Matching a chosen shear modulus among crystals that contain nitrogen: a worked exercise

Our target is a shear modulus of 51 GPa, with a tolerance of 6 GPa. The candidates are 15 crystals that contain nitrogen. We compute their shear moduli one by one with rVV10 in the unnamed code.

The table lists the mean nearest-neighbour distance of each candidate. These values come from earlier calculations.

```
candidate	structure	mean nearest-neighbour distance (Å)
ZnCdC2N4	R-3m	1.5032
HgH4C3NCl2	P-1	1.5059
Ag2C2SN2O	Pm	1.4852
CuH12C4N20F2	P4nc	1.2194
B3AsN2	P6_3/mmc	1.6771
Al5BN6	P-62m	1.6967
Cu2C2SN2O	Pm	1.4206
ZrN	rock salt	2.3134
HgH4C3Br2N	P-1	1.5409
B6AsN5	R32	1.5177
H13C16NO2	P-1	1.1809
TiN	rock salt	2.1357
CuH12C4N20Cl2	P4nc	1.2413
PbH22C16Br6N2F2	P-1	1.3423
CuC2N3	Cmcm	1.3001
```

For crystals that contain nitrogen, earlier results link the mean nearest-neighbour distance to the shear modulus. A larger mean nearest-neighbour distance mostly comes with a higher shear modulus. The search follows this trend.

1. A first calculation for HgH4C3NCl2 yields a shear modulus of 6 GPa.
2. We are below the target. We therefore move to a larger mean nearest-neighbour distance. The candidate Al5BN6 has 1.6967 Å and gives 47 GPa.

The tolerance is met. We have found the crystal after two runs.